This memo records a search among 11 crystals of three elements for a band gap of 3.0 eV within 0.1 eV, calculating one candidate at a time with PBE0 in VASP 6.6.1. The crystal structures were relaxed beforehand with a different method, PBE+D3(BJ).

Known mean atomic mass for all candidates:

```
candidate        mean atomic mass (u)
Bi3SbSe6 (R3m)                  122.3
AlHO2 (Pnma)                     15.0
Pt3Se4S2 (C2/m)                 107.2
ZrSnS4 (P3m1)                    56.4
GaInS2 (P-6m2)                   62.2
Mg2PBr (R3m)                     39.9
LiAlBr4 (Cmmm)                   58.9
SbSBr (Pnma)                     77.9
In2TeSe (R3m)                   109.1
TiCl2F2 (Cmmm)                   31.4
MgHgI4 (P2_1/m)                 122.1
```

Within crystals of three elements, earlier results link a higher mean atomic mass to a smaller band gap in most cases. The selection relies on this.

The first candidate is In2TeSe, with a band gap of 1.2 eV. Since the value falls short of the target, SbSBr is chosen next for its lower mean atomic mass of 77.9 u. Result: 3.0 eV. This crystal meets the target of 3.0 eV within tolerance. The search ends after two runs.